The task is to find, among 9 films with (100) faces, a crystal with an ionisation energy of 2.94 eV, within 0.10 eV. We calculate the ionisation energy for one candidate after another, with RPBE in VASP. We take the crystal structures as relaxed earlier with PBEsol. The following table gives the band gap for each candidate, as obtained in earlier calculations.

```
candidate       crystal structure    film  band gap (eV)
GeO2(100)                P4_2/mnm  11.1 Å          2.114
Ga3Sb2As(100)                Imm2   8.4 Å          0.786
Al5As2P3(100)                Imm2   7.9 Å          1.349
ZnCdF4(100)                  Cmmm  13.9 Å          2.752
BaCa2As2(100)              Cmc2_1   9.3 Å          0.550
Al3Ga2Sb5(100)                 C2  19.4 Å          0.559
NbGaO4(100)                  C2/m  17.9 Å          3.352
ZrSiO4(100)                 I-4m2   9.3 Å          2.708
GaInO3(100)                  C2/m  12.7 Å          1.973
```

In earlier results for films with (100) faces, crystals whose band gap is larger mostly have an ionisation energy that is higher. This gives us a reasonable order in which to try the candidates. For Al5As2P3(100), the first crystal we calculate, the ionisation energy is 5.54 eV. The result is above the target. We therefore choose a candidate with a smaller band gap, namely BaCa2As2(100) at 0.550 eV, and obtain 2.94 eV. The result lies within the tolerance, which makes this the crystal sought. No further candidates need to be checked.